The aim is to find, among 10 crystals that contain aluminium, a crystal whose band gap equals 1.0 eV to within 0.2 eV. Candidates are evaluated successively by PBEsol calculations with GPAW 26.7.0. The following table gives the mean nearest-neighbour distance of the candidates, taken from previous calculations.

| candidate | structure | mean nearest-neighbour distance (Å) |
|---|---|---|
| CsAlF4 | I-4m2 | 1.926 |
| TaAl | C2/m | 2.793 |
| LaAl2BiO6 | I-42m | 2.020 |
| Al2Te3 | R3 | 2.582 |
| RbAlO2 | Fd-3m | 2.148 |
| Al2Co3Ni3 | P-6m2 | 2.474 |
| TaNbAl6 | P4/mmm | 2.708 |
| CsAlSiO4 | Pna2_1 | 1.853 |
| GaAlAs2 | Ima2 | 2.460 |
| LaAlO3 | P-6m2 | 2.091 |

Within crystals that contain aluminium, a larger mean nearest-neighbour distance has mostly been found together with a smaller band gap in previous results, and this observation informs which candidate is examined next.

The initial candidate, TaAl, returns a band gap of 0.0 eV. The result being too low, the search proceeds to Al2Te3, whose mean nearest-neighbour distance of 2.582 Å is smaller. It returns 0.7 eV. The linear estimate based on the preceding two results gives a mean nearest-neighbour distance of roughly 2.492 Å. We therefore calculate Al2Co3Ni3 (2.474 Å), the closest remaining candidate, and obtain 0.0 eV. The result for Al2Co3Ni3 moved away from the target, contrary to the rule of thumb, indicating that the mean nearest-neighbour distance is not the only factor. The search continues. With the result too low, GaAlAs2 is selected for its smaller mean nearest-neighbour distance (2.460 Å). Its calculated value is 0.9 eV. Accordingly, this is the crystal in question, and the search ends here.